**Determination of the biaxial strain in the (111) plane at which NbCr2 (cubic Laves) attains a specified volume per atom**

Calculations with PBE in VASP 6.6.1 are used to establish the biaxial strain in the (111) plane that gives NbCr2 (cubic Laves) a volume per atom of 13.980 Å³, to within 0.020 Å³. Only the settings -2, -1, 0, +1 and +2 % can be used for runs.

At 0 %, a value of 13.926 Å³ is obtained. A value that is too low has been obtained up to this point. Given that stretching a crystal usually gives it more volume, the next run is made at +2 %. The result is 14.167 Å³. Between 0 % and +2 % the target must be crossed, so +1 % is taken next, with the result 14.047 Å³. A setting that meets the tolerance is not found. The target, 13.980 Å³, is bracketed by the results for the neighbouring settings 0 % and +1 %. The closer of these is 0 %, which gives 13.926 Å³. An estimate of about +0.4 % for the setting that would reach the target is obtained by linear interpolation.